The minimum direct gap of 15 crystals of space group Pmm2 is calculated one candidate at a time, with MS2 in VASP 6.6.1, until one reaches 0.80 eV within 0.09 eV.

The table gives the volume per atom of every candidate from earlier calculations.

```
candidate  volume per atom (Å³)
Ba2TaBiO6                  17.6
Al3InP3N                   18.3
Al3InSbP3                  23.7
NbPb2BiO6                  16.8
NbAlPb2O6                  12.3
Ba2LaTaO6                  17.9
AlGaSbAs                   25.8
CdHgSeS                    27.3
ScNbPb2O6                  13.8
Al3InAsP3                  22.2
AlIn7As8                   27.5
Al2InP3                    22.0
Ba2ScTaO6                  14.1
AlGaSbP                    24.3
SiGe7                      22.6
```

For crystals of space group Pmm2, earlier results link a larger volume per atom to a smaller minimum direct gap in most cases. The choice follows this rule.

The first candidate is CdHgSeS, with a minimum direct gap of 0.20 eV.

The value lies below the target, so AlGaSbP is chosen for its smaller volume per atom, 24.3 Å³. It yields 0.61 eV.

Drawing a straight line through the two most recent results points to a volume per atom of roughly 22.9 Å³. Among the candidates left, SiGe7 lies closest, at 22.6 Å³, and its calculation returned 0.82 eV.

This meets the target within the tolerance, so the search ends here with this crystal.